### Adjusting the pressure to bring Cd3Te2Se (P3m1) to a target lattice parameter c

Aim: find the pressure at which Cd3Te2Se (P3m1) has a lattice parameter c of 10.525 Å (tolerance 0.030 Å). Method: bond-order, run in LAMMPS. We are restricted to 0, 1.5, 3, 4.5 and 6 GPa. Any other setting cannot be run.

Run 1, at 3 GPa, gives 10.649 Å. 6 GPa next, because the value is too high and pressure usually shortens the lattice parameters. Result: 10.430 Å.

The last two runs, joined by a straight line, meet the target at roughly 4.7 GPa. Using 4.5 GPa, the nearest available, gives 10.517 Å. Inside the tolerance, so search finished. Total: three runs.